Our target is a mean nearest-neighbour distance of 2.788 Å for TiTaWMo (Pmmn), with a tolerance of 0.001 Å. The setting we vary is the strain along [100] under uniaxial stress, and each run uses EAM in LAMMPS. Only the settings -3, -1.5, 0, +1.5 and +3 % can be used for runs.

The search begins with a run at 0 %, which gives 2.779 Å. The next run uses +1.5 %. It was chosen because the value so far is too low and because stretching a crystal usually moves its atoms apart. The result is 2.784 Å.

The linear estimate from the last two runs is about +2.7 %, so the next run is at +3 %, the nearest available setting. It gives 2.788 Å. Since this is close enough to 2.788 Å, within the tolerance, no further runs are needed. The search took three runs in total.

All runs described so far are summarized below, listed in the order they were performed.

```json
[
  {"strain (%)": 0, "mean nearest-neighbour distance (Å)": 2.779},
  {"strain (%)": 1.5, "mean nearest-neighbour distance (Å)": 2.784},
  {"strain (%)": 3, "mean nearest-neighbour distance (Å)": 2.788}
]
```